Picking a crystal from crystals that contain carbon by its basal-plane product of resistivity and mean free path

Which of 11 crystals that contain carbon had a basal-plane product of resistivity and mean free path of 12.793 ×10⁻¹⁶ Ω m², within 0.300 ×10⁻¹⁶ Ω m²? To find out, we calculated the basal-plane product of resistivity and mean free path of one candidate at a time, using PBEsol in the unnamed code. Earlier calculations had given us the volume per atom for each candidate. The table below lists them.

| candidate | structure | volume per atom (Å³) |
|---|---|---|
| ZrAlC2 | R-3m | 11.3 |
| Ti2NbCN2 | I4mm | 9.9 |
| TiTaVC3 | I4mm | 9.9 |
| Hf2CN | P4/mmm | 11.8 |
| NbVCS | R3m | 12.4 |
| TaNb2CN2 | P3m1 | 10.8 |
| Ti2GaC | R-3m | 13.3 |
| Hf2AlC | R-3m | 16.3 |
| TiVCN | R3m | 9.1 |
| HfMoC | R3m | 13.9 |
| TaC2 | P6/mmm | 8.9 |

Among crystals that contain carbon, a larger volume per atom had mostly gone together with a larger basal-plane product of resistivity and mean free path in earlier results. This pattern helped us decide which candidate to try.

1. As the first candidate we took Hf2CN. The result was 11.445 ×10⁻¹⁶ Ω m².
2. The last value was too low, so we looked for a larger volume per atom. With 12.4 Å³, NbVCS fit, and it gave 9.535 ×10⁻¹⁶ Ω m².
3. The calculation for NbVCS moved away from the target. This went against the rule of thumb, so the volume per atom did not tell the whole story. The search continued. We were below the target. Following the rule of thumb, we tried HfMoC, whose volume per atom of 13.9 Å³ is larger. The result was 12.630 ×10⁻¹⁶ Ω m².

This was the crystal we had been looking for, so the search stopped here.